# A chosen band gap sought among crystals that contain oxygen

For 11 crystals that contain oxygen, the aim was to find one with a band gap of 1.950 eV, within 0.100 eV. The band gap was obtained one candidate at a time, with PBEsol+D3 in SIESTA. All structures used here had first been relaxed with r2SCAN.

The candidates are listed below together with their mean atomic mass, known from before.

\begin{tabular}{lrr}
\hline
candidate & structure & mean atomic mass (u) \\
\hline
Al2SiO5 & P-1 & 20.3 \\
K2CaC2O6 & R-3m & 21.7 \\
KBrO3 & R3m & 33.4 \\
SnSiO4 & P2 & 35.1 \\
MgZnO2 & Cm & 30.4 \\
Ga8GeSnO16 & P-1 & 38.7 \\
SiCO4 & I4\_1md & 17.3 \\
InGaZnO4 & R3m & 44.8 \\
MgSnO2 & Pmmn & 43.8 \\
MgZn3O4 & Pm & 35.6 \\
ZnCdO2 & P3m1 & 52.4 \\
\hline
\end{tabular}

Among crystals that contain oxygen, earlier results indicate that the band gap is mostly smaller where the mean atomic mass is higher. This served as a guide in the search.

For ZnCdO2, the first candidate, the band gap came out as 0.000 eV. Too low a result was obtained, and the next candidate, MgSnO2, was picked for its lower mean atomic mass of 43.8 u. Its result is 1.749 eV. To bring the result up, Ga8GeSnO16 was taken next, as its mean atomic mass of 38.7 u is lower. It gave 2.027 eV. This crystal is therefore the one that was looked for, and the search was ended there.